The aim was an elastic constant C11 of 395 GPa for GaN (wurtzite), within 2 GPa, by varying the pressure. Calculations used PBEsol in VASP 6.6.1. Only 0, 4, 8 and 12 GPa are available as settings for the runs.

A first calculation at 8 GPa yields 380 GPa.

Since the result is too low, we tried 12 GPa to see the trend. It gives 396 GPa. The target was 395 GPa, and this result is within the tolerance. The search ended after two runs.